# Screening crystals of three elements for a given maximum zone-centre phonon frequency without LO shift

I looked for a crystal among 8 crystals of three elements with a maximum zone-centre phonon frequency without LO shift of 430.3 cm⁻¹, within 20.0 cm⁻¹, calculating the maximum zone-centre phonon frequency without LO shift for one candidate at a time with PBE+D3(BJ) in VASP 6.6.1.

From earlier calculations, I have the following values of mean nearest-neighbour distance for the candidates.

```
candidate         mean nearest-neighbour distance (Å)
Zn2TeSe (R3m)                                   2.498
MgIn2Se4 (I-42d)                                2.618
ZrNCl (R-3m)                                    2.335
AlGa5N6 (P-6m2)                                 1.850
GePbP2 (P3m1)                                   2.417
MoAsF (R3m)                                     2.309
AlCuO2 (P4/mmm)                                 1.958
WMoTe4 (Cm)                                     2.718
```

I picked the next candidate using a trend seen in earlier results for crystals of three elements, where those with a larger mean nearest-neighbour distance mostly have a lower maximum zone-centre phonon frequency without LO shift.

The first candidate is WMoTe4, whose maximum zone-centre phonon frequency without LO shift comes out as 277.5 cm⁻¹. Since the result falls short of the target, the next candidate has a smaller mean nearest-neighbour distance. I took Zn2TeSe (2.498 Å) and obtained 213.4 cm⁻¹. Against the rule of thumb, Zn2TeSe moved the result away from the target. The mean nearest-neighbour distance evidently does not determine the outcome alone, and the search continued. To raise the result, I turned to MoAsF, which has a smaller mean nearest-neighbour distance of 2.309 Å. Its result is 435.2 cm⁻¹. With this result, the crystal meets the target value 430.3 cm⁻¹, and no further candidates were needed.